To find the pressure at which CdSe (wurtzite) has a density of 5.75 g/cm³ (within 0.02 g/cm³), calculations were run with LDA using the unnamed plane-wave code. Calculations exist at -2, -1, 0 and 2.1 GPa. Settings in between were not run.

At 0 GPa, the first calculation gives 5.86 g/cm³. The value so far is too high. Since pressure raises the density, the next run uses -1 GPa, which gives 5.75 g/cm³. This meets the target of 5.75 g/cm³ within the tolerance. The search took two runs in total.